The target is a density of 7.106 g/cm³ for Sn2Pb2TeSe2S (P4/mmm), with a tolerance of 0.010 g/cm³. The setting varied is the biaxial strain in the (100) plane. Each run uses PBEsol in the unnamed plane-wave code. Only the settings -0.75, 0, +0.75 and +1.5 % were available for the runs.

At 0 %, the calculation yields 7.173 g/cm³. The result so far is too high. It is known that stretching a crystal usually lowers its density. The next run therefore uses +0.75 %. It gives 7.106 g/cm³. This is close enough to the target value of 7.106 g/cm³. The search therefore ends.